We want a crystal with an ionisation energy of 5.49 eV, to within 0.10 eV, from a list of 13 films with (001) faces. The calculations, with HSE06 in VASP, go one candidate at a time. These calculations start from structures that had already been relaxed, using PBEsol rather than the method applied here. For each of the candidates, the band gap is known from previous calculations:

```
candidate,crystal structure,film,band gap (eV)
RhAsTe(001),P2_13,12.3 Å,0.572
TiO2(001),rutile,7.4 Å,3.131
Sc2GaN3(001),I4/mmm,19.7 Å,1.391
Ca3AsN(001),Pnma,13.3 Å,0.951
ZrTiO4(001),P2/c,10.2 Å,3.881
PbS(001),rock salt,17.7 Å,1.461
InI(001),Cmcm,9.4 Å,2.162
NaAsClF5(001),–,"8 Å, Cl at the surface",5.443
Cs2KI3(001),–,"10 Å, Cs at the surface",4.527
Cs2RbBr3(001),–,"10 Å, Cs at the surface",5.266
ZrO2(001),P4_2/mnm,9.7 Å,5.406
Zn3W3Se4O8(001),–,"7 Å, Se at the surface",0.705
SiGe2Br(001),–,"10 Å, H-capped, Br at the surface",1.417
```

For films with (001) faces, earlier results suggest a useful rule: where the band gap is larger, the ionisation energy is mostly higher too. This helps decide which candidate to try.

The calculation for TiO2(001), the first candidate, gives 6.65 eV. This is too high, so the next candidate should have a smaller band gap: InI(001), with 2.162 eV. It gives 5.45 eV. The value now falls within the accepted range around the target, so this is the crystal the search was after.